## The density of Al3Pt2 (P-3m1) as a function of pressure

We look for the pressure at which the density of Al3Pt2 (P-3m1) reaches 10.613 g/cm³, within 0.050 g/cm³, using MEAM in LAMMPS 22 Jul 2025. Runs can only be done at 0, 5, 10 and 20 GPa.

The first run, at 10 GPa, gives 10.154 g/cm³. It is known that pressure raises the density. As the current value is too low, the search moves to 20 GPa and obtains 10.582 g/cm³. Since this falls within the tolerance, no further run is needed.